**Selection among crystals that contain potassium by mean nearest-neighbour distance**

The task is to find which of 10 crystals that contain potassium has a mean nearest-neighbour distance of 3.063 Å, within 0.040 Å. The mean nearest-neighbour distance is calculated for one candidate at a time with PBEsol in VASP. Known values of the mean atomic mass are available for all candidates and are given in the following table.

| candidate | mean atomic mass (u) |
|---|---|
| K8TeSe3 (Pm-3m) | 56.4 |
| KCo2SbAs (I4mm) | 70.7 |
| KZr2AlO6 (Fm-3m) | 34.5 |
| KLiVF6 (F-43m) | 23.4 |
| K4Li4TeS3 (I4mm) | 34.0 |
| KSrH3 (cubic perovskite) | 25.9 |
| K3SbCl6 (Fm-3m) | 45.2 |
| KHgCl3 (cubic perovskite) | 69.2 |
| K4AlAgSn2 (C2/m) | 66.1 |
| K3Ag3Bi2 (P-6m2) | 107.4 |

The selection relies on a trend seen in earlier results for crystals that contain potassium: a higher mean atomic mass mostly accompanies a larger mean nearest-neighbour distance. For the first candidate, KLiVF6, the mean nearest-neighbour distance comes out as 1.976 Å. The result is too low. The next candidate therefore has a higher mean atomic mass: K3Ag3Bi2, at 107.4 u, which gives 3.044 Å. The result agrees with the target of 3.063 Å within the tolerance, and this crystal is therefore the one that was sought.